Using PBE in CP2K 2026.2, the pressure was adjusted from run to run to bring the density of Y2O3 (P-3m1) to 5.508 g/cm³, within 0.020 g/cm³. The available settings are limited to 0, 2.5, 5 and 10 GPa.

The first run, at 0 GPa, gives 5.415 g/cm³. It is known that pressure raises the density. As the value at this point was too low, 2.5 GPa was chosen next and returned 5.512 g/cm³. That lies close enough to 5.508 g/cm³, and the search stops after two runs.